The question was which strain along [001] under uniaxial stress brings the uniaxial stress of TiNb2CN2 (I4mm) to 7.710 GPa, give or take 0.900 GPa. I answered it with PBE runs in VASP. We can only run it at -1.6, -0.8, +0.8 and +1.6 %.

The first run, at −0.8 %, gave −4.655 GPa. The value so far is too low. We know that more stretching needs more tensile stress. So I tried +1.6 % next. It gives 7.500 GPa. This lies within the tolerance of the target. The search took two runs.